HfTiO4 (P-42_1m): finding the strain along [100] under uniaxial stress that gives a chosen uniaxial stress

Which strain along [100] under uniaxial stress brings the uniaxial stress of HfTiO4 (P-42_1m) to -0.46 GPa, within 0.10 GPa? Calculations with PET-OMAD-S, carried out in UPET 0.3.1, settle this. The settings open to calculation are -1, -0.5, +0.5 and +1 %.

At +0.5 %, the calculation yields 0.41 GPa. At this stage the value is too high. Because more stretching needs more tensile stress, the search moves to -1 %. The result is -1.05 GPa. The last two runs define a straight line. It meets the target at roughly -0.39 %, so the next run is at -0.5 %. The value is -0.40 GPa. This lies within the tolerance. The search ends here.

The complete sequence of runs is given in the table that follows. Each row corresponds to one run, in chronological order.

| strain (%) | uniaxial stress (GPa) |
|---|---|
| 0.5 | 0.41 |
| -1 | -1.05 |
| -0.5 | -0.40 |